Which of 13 crystals that contain arsenic has a Young's modulus of 180.06 GPa, within 5.00 GPa? The Young's modulus is calculated for one candidate at a time, with r2SCAN in the unnamed code. The volume per atom of each candidate is known from earlier calculations and is listed in the following table.

```
candidate  structure  volume per atom (Å³)
Al3AsN2        I-4m2                13.663
AlIn2AsP2         Cm                24.651
Ga6SbAsP4       C222                21.947
PtAs       NiAs type                17.790
In4BiAs3       P-43m                30.830
GaIn6As7          R3                27.587
AlInSbAs        P3m1                28.887
Ga3AsN2        I-4m2                14.554
TaAs       rock salt                17.972
In3AsN2        I-4m2                19.212
In2BiAs        P-4m2                33.262
In2BAsP2          Cm                21.030
Al6SbAsP4       C222                22.239
```

Since earlier results for crystals that contain arsenic show that a larger volume per atom mostly comes with a lower Young's modulus, the candidates are chosen with this in mind. The search opens with PtAs. Its Young's modulus is 65.42 GPa. The result falls short of the target. The next candidate therefore has a smaller volume per atom: Al3AsN2 (13.663 Å³), which gives 188.23 GPa. The last two results indicate, by a linear estimate, a volume per atom of roughly 13.938 Å³. Among those left, Ga3AsN2 with 14.554 Å³ is nearest, and its result is 178.20 GPa. This crystal is therefore the one that was sought, and the search ends here.